Among 12 crystals of space group C2/m, which one has a band gap of 1.718 eV, within 0.200 eV? Calculations with mBJ in VASP 6.6.1 check one candidate at a time. The geometries used here were relaxed with another method, PBEsol. Known values of the mean atomic mass for all candidates:

```
candidate  mean atomic mass (u)
La2YAu3O6                    88
Mg3ZnO4                      25
YScN2                        40
CsK2La3S6                    68
LiAu7O4                     121
La2YAg3O6                    66
Li2LaBiS4                    61
Mn2SeS                       55
HfTiO4                       48
Li2AlGaO4                    22
ZrO2                         41
ScInSi2O7                    30
```

Earlier results for crystals of space group C2/m show that a higher mean atomic mass mostly goes with a smaller band gap. We use this to choose. The first candidate is La2YAg3O6. Its band gap comes out as 3.479 eV. This is too high, so we need a higher mean atomic mass. La2YAu3O6 has 88 u. Its result is 3.369 eV. Too high. Next is LiAu7O4, whose mean atomic mass is higher (121 u). The result is 0.824 eV. Answer: none. After three runs, the wanted mean atomic mass should fall between 88 u and 121 u. None of the remaining candidates has a mean atomic mass in that interval. The nearest result was LiAu7O4's, at 0.824 eV.